# The pressure needed for a target minimum direct gap in ScBO3 (R-3c)

Goal: find the pressure that brings the minimum direct gap of ScBO3 (R-3c) to 4.182 eV, give or take 0.005 eV. Method: LDA, code: CP2K. The crystal structures were relaxed beforehand with PBEsol, not with the method used for these values. Calculations can be done at 0, 1.5, 3 and 4.5 GPa, and at no other setting.

We start at 0 GPa and get 4.148 eV. With the first run at an end of the range and its value too low, there is just one side left to search. Next in line is 3 GPa, giving 4.215 eV. The linear estimate from the two latest results is about 1.5 GPa. At 1.5 GPa, the nearest available setting, the result is 4.182 eV. This is close enough to the target of 4.182 eV, and the search stops after three runs.